The aim is to find the biaxial strain in the (010) plane at which the density of Al2GaInO6 (Cm) reaches 5.21 g/cm³, within 0.01 g/cm³. This is determined by calculations with r2SCAN in the unnamed code. Calculations are available only at the following settings: -0.8, 0, +0.8 and +1.6 %.

At 0 %, the first run yields 5.31 g/cm³.
It is known that stretching a crystal usually lowers its density. As the value was too high, the search moved to +0.8 %, and the result was 5.28 g/cm³.
The direction was correct but the step too small. Continuing to +1.6 % gives 5.21 g/cm³.
The deviation from the target is within the tolerance. The search therefore ends.

Table of all runs, listed in the order in which they were carried out:

```
strain (%)  density (g/cm³)
0                      5.31
0.8                    5.28
1.6                    5.21
```